# Pressure as a control on the maximum zone-centre phonon frequency without LO shift of Al2Cu (antifluorite)

Our target is a maximum zone-centre phonon frequency without LO shift of 298 cm⁻¹ for Al2Cu (antifluorite), within 4 cm⁻¹. We vary the pressure and calculate each setting with PET-OMat-S in UPET. Runs are available at 0, 5, 10 and 20 GPa and at no other setting, so the answer must be one of these.

The first run, at 0 GPa, gives 272 cm⁻¹.

Our first choice is the setting at one end of the range, and the result is too low. Only one side is left to search. We continue with 5 GPa, which gives 300 cm⁻¹.

With this value inside the tolerance, the search is complete after two runs.

Exactly 298 cm⁻¹ corresponds, by interpolation between the runs, to about 4.64 GPa.